We want to find the strain along [010] under uniaxial stress that brings the volume per atom of W3Si5Ge (Cm) to 13.844 Å³, within 0.020 Å³. The volume per atom is calculated with r2SCAN, using VASP 6.6.1. The available settings are limited to -1.5, 0, +1.5 and +3 %, and no runs are possible between or beyond them.

The search begins at 0 %. The result is 13.699 Å³. With the result too low, the choice of the next setting follows from the fact that stretching a crystal usually gives it more volume. Running +1.5 % gives 13.851 Å³. With this result inside the tolerance, the search for 13.844 Å³ is complete after two runs. Interpolation between the runs puts the exact value of 13.844 Å³ at about +1.43 %.